## Finding the pressure that gives H6C14SN2OF2 (P-1) a chosen density

The question here is at which pressure the density of H6C14SN2OF2 (P-1) reaches 1.899 g/cm³, to within 0.020 g/cm³. We answer it with PET-MAD-S 1.6+D3(BJ) calculations in UPET. We can run calculations at 0, 1, 2, 3 and 4 GPa and at no other settings.

A first calculation at 2 GPa yields 1.840 g/cm³. So far the result is too low, and we know that pressure raises the density. That points to 3 GPa as the next setting. It gives 1.906 g/cm³. That is within the tolerance, and the search is complete.